## Screening crystals that contain cadmium for a target density of states near the Fermi level

The search covers 9 crystals that contain cadmium and looks for a density of states near the Fermi level of 0.67 states/eV per atom within 0.03 states/eV per atom. Each candidate is calculated in turn with PBEsol in Elk. Structure relaxation was done separately, with r2SCAN.

The mean atomic mass is available for all candidates beforehand:

```
candidate         structure  mean atomic mass (u)
CdSnS2               P4/mmm                 73.81
LaCd              CsCl type                125.66
CdAg              CsCl type                110.14
Cd3Te2Se              P-6m2                111.90
CdTiO3     cubic perovskite                 41.65
Cd2SO                P4/mmm                 68.22
LiCdAuSn              F-43m                108.76
CdO               rock salt                 64.20
La2CdRh2             P4/mbm                119.21
```

The choice is guided by earlier results for crystals that contain cadmium: a higher mean atomic mass there mostly comes with a higher density of states near the Fermi level. Starting with LiCdAuSn, the result is 0.26 states/eV per atom. Next, with a higher mean atomic mass: La2CdRh2 (119.21 u), giving 0.69 states/eV per atom. With this crystal the target 0.67 states/eV per atom is met, and the search ends after two runs.